**Tuning the lattice parameter c of Hf3TiO8 (P-4m2) by pressure**

Search over pressure for Hf3TiO8 (P-4m2). Target lattice parameter c: 10.0778 Å within 0.0200 Å. Each run is a PET-OMat-S calculation in UPET. Calculations can be done for 0, 4, 8, 12 and 16 GPa and for no other settings.

Starting point: 0 GPa. Result: 10.4771 Å.

The result is too high. From physics, pressure usually shortens the lattice parameters. That points to 4 GPa as the next setting. 4 GPa gives 10.3464 Å.

A straight line through the last two runs reaches the target at about 12.2 GPa. The nearest available setting is 12 GPa. It gives 10.1488 Å.

By a straight line through the last two results, the target lies near 14.9 GPa. 16 GPa is the closest setting available. It yields 10.0692 Å.

The target was 10.0778 Å. This result is within the tolerance. No further runs are needed.